The mean nearest-neighbour distance of CaBr2 (Pnnm) as a function of share of Br replaced by I

Using PET-OMat-S in UPET 0.3.1, I searched for the share of Br replaced by I that brings the mean nearest-neighbour distance of CaBr2 (Pnnm) to 3.15 Å, within 0.01 Å. The settings are limited to 0, 12.5, 62.5, 75 and 100 %, so any run has to use one of them.

At 12.5 %, the first run gave 2.93 Å. The result lies below the target, but one run says nothing about the direction, so I added a run at 62.5 %. That gave 3.02 Å. That moved toward the target without reaching it. I continued to 75 % and got 3.04 Å. The last step went the right way but not far enough, so I went on to 100 %. It gave 3.14 Å. Since this lies within the tolerance, no further runs were needed. The search took four runs in total.

For reference, here are all of these runs in the order they were carried out.

```
share replaced (%),mean nearest-neighbour distance (Å)
12.5,2.93
62.5,3.02
75,3.04
100,3.14
```